This section determines the pressure that gives ScGe3BiTe6 (R3m) a volume per atom of 27.99 Å³, within 0.20 Å³, from rev-vdW-DF2 calculations in VASP 6.6.1. The available settings are limited to 0, 2, 4 and 6 GPa.

At 6 GPa, the first calculation yields 26.15 Å³. We know that pressure lowers the volume per atom. As the present value is too low, the search continues with 4 GPa and obtains 27.02 Å³. A linear estimate from the last two runs places the target near 1.8 GPa. We run the closest available setting, 2 GPa, and obtain 28.10 Å³. The result meets the target of 27.99 Å³ within the tolerance, so the search stops after three runs.